We have 8 films with (010) faces and want the one with a work function of 4.52 eV, allowing 0.05 eV. The work function is calculated with PBEsol in VASP for one candidate at a time.

From earlier calculations we already know the mean nearest-neighbour distance of every candidate. Here they are:

| candidate | crystal structure | film | mean nearest-neighbour distance (Å) |
|---|---|---|---|
| CdAuSn8(010) | C222 | 11.8 Å | 2.84 |
| TaNbAs4(010) | Cm | 6.7 Å | 2.54 |
| W3Si4Ge2(010) | Fmm2 | 6.9 Å | 2.54 |
| TiSi(010) | Pnma | 7.2 Å | 2.44 |
| CoNiSi2(010) | Pmc2_1 | 5.8 Å | 2.21 |
| TiWO4(010) | Cmmm | 6.9 Å | 1.92 |
| TiIrSi(010) | Pnma | 7.7 Å | 2.40 |
| LiTaO3(010) | Cmcm | 3.8 Å | 1.89 |

To choose the next candidate, we use a trend seen in earlier results for films with (010) faces: those with a larger mean nearest-neighbour distance mostly have a smaller work function.

Starting with TiSi(010), we get a work function of 4.01 eV.

Since we are below the target, we move to a smaller mean nearest-neighbour distance and try CoNiSi2(010), with a mean nearest-neighbour distance of 2.21 Å. This gives 4.37 eV.

Too low. Next is TiWO4(010), whose mean nearest-neighbour distance is smaller, at 1.92 Å. Its result is 5.23 eV.

The search ends here without a hit. The rule that guided it, combined with what we computed, points to a mean nearest-neighbour distance somewhere from 1.92 Å to 2.21 Å. There is no untried candidate in that interval, so we stop. For the record, the closest result was the one for CoNiSi2(010), at 4.37 eV.